This section asks which biaxial strain in the (001) plane gives ZnCdTe2 (Pmm2) a band gap of 2.123 eV, within 0.004 eV. Each run is a PBE0@PBE calculation in GPAW 26.7.0. We used crystal structures relaxed earlier with PBE. We can run calculations at 0, +0.5, +1 and +1.5 %, and at no other settings.

A first calculation at +0.5 % yields 2.205 eV.

The value is above the target. One run alone cannot tell us the direction, so we try +1 % next and obtain 2.166 eV.

A linear estimate from the last two results puts the target near +1.55 %. We therefore run at +1.5 %, the closest available setting, and obtain 2.124 eV.

Since this lies within the tolerance, no further runs are needed.